We search 9 sheets that contain selenium for a crystal with a minimum direct gap of 1.36 eV, accepting deviations up to 0.03 eV. Each candidate is calculated separately with r2SCAN+D3(BJ) in VASP.

Earlier calculations provide the mean nearest-neighbour distance for every candidate, and these values are collected in the table below.

```
candidate                     form  mean nearest-neighbour distance (Å)
MoSe2                 single layer                                2.535
W3MoSeS7                  2 layers                                2.413
GeSn3Se8              single layer                                2.646
Bi2TeSe2                  2 layers                                2.940
HfSn2Se5S             single layer                                2.652
AlIn2Se3              single layer                                2.493
Ga2TeSe    turned 180°, Se over Ga                                2.496
HfSeS       turned 180°, Se over S                                2.579
WMoTeSe3                  2 layers                                2.559
```

Since earlier results for sheets that contain selenium show a smaller minimum direct gap mostly accompanying a larger mean nearest-neighbour distance, this relation serves as a guide in the search.

We begin with AlIn2Se3, and the calculation gives 2.55 eV. To bring the value down toward the target, a crystal with a larger mean nearest-neighbour distance is chosen next: HfSn2Se5S, at 2.652 Å, which gives 1.31 eV. From the last two results on a straight line, the target lies at about 2.646 Å in mean nearest-neighbour distance. The run on GeSn3Se8 (2.646 Å) gives 0.82 eV. Contrary to the guiding rule, GeSn3Se8 moved the result away from the target, indicating that more than the mean nearest-neighbour distance is involved. We continue with the remaining candidates. Because the last result is too low, we move to Ga2TeSe, whose mean nearest-neighbour distance of 2.496 Å is smaller. The calculation yields 1.37 eV. With this value inside the tolerance, the crystal sought has been found, and the search ends after four runs.